Selection from films with (010) faces for a given electron affinity

Looking among 13 films with (010) faces for an electron affinity of 4.18 eV within 0.05 eV. Electron affinity is calculated for one candidate at a time, with PBE in VASP. Relaxation of the structures was done earlier, with PBEsol.

The table gives the band gap of each candidate, taken from earlier calculations.

| candidate | crystal structure | film | band gap (eV) |
|---|---|---|---|
| Si4GeC(010) | Imm2 | 3.6 Å | 0.19 |
| Ta2O5(010) | Pmmn | 6.5 Å | 1.97 |
| Al2GaInN4(010) | Cm | 8.1 Å | 1.46 |
| GaAlAs2(010) | Cm | 10.1 Å | 0.75 |
| LiAuTe4(010) | P2/c | 4.4 Å | 0.90 |
| MgGeN2(010) | Pna2_1 | 16.6 Å | 2.28 |
| AlGa2AsP2(010) | Cm | 7.8 Å | 1.17 |
| TaNbO5(010) | Cm | 5.8 Å | 2.42 |
| ZrO2(010) | P2_1/c | 10.4 Å | 1.96 |
| SrSnS3(010) | Pnma | 3.9 Å | 2.63 |
| AlH3(010) | Pnnm | 11.0 Å | 2.92 |
| Al5InP6(010) | Cm | 11.7 Å | 1.23 |
| GaAlN2(010) | Pmc2_1 | 5.4 Å | 2.31 |

Among films with (010) faces, a larger band gap has mostly gone with a smaller electron affinity in earlier results. The choice follows this. First candidate: GaAlN2(010), electron affinity 3.47 eV. The result is too low, so Al2GaInN4(010) follows, its band gap smaller at 1.46 eV. Result 3.99 eV. The last two results, joined by a straight line, reach the target at a band gap of approximately 1.15 eV. The next candidate is therefore AlGa2AsP2(010) (1.17 eV), giving 4.18 eV. It is within tolerance, so this is the crystal sought.